The question addressed here is the biaxial strain in the (0001) plane needed for the volume per atom of Fe4Si3Ge (R3) to reach 11.21 Å³ within 0.03 Å³. It is answered by PBEsol calculations run in GPAW 26.7.0. Calculations are available only at -2, -1, 0, +1 and +2 %.

At −2 %, the starting point, the value is 10.84 Å³.

So far the value is too low. It is known that stretching a crystal usually gives it more volume. The next run accordingly used 0 % and obtained 11.14 Å³.

The direction was right, but the step fell short, so the search proceeds to +1 %. The result is 11.30 Å³.

No available setting meets the tolerance. The results for 0 % and +1 %, which are neighbours, bracket the target of 11.21 Å³ without reaching it. Of the two, 0 % comes closest at 11.14 Å³. Linear interpolation places the target at about +0.4 %.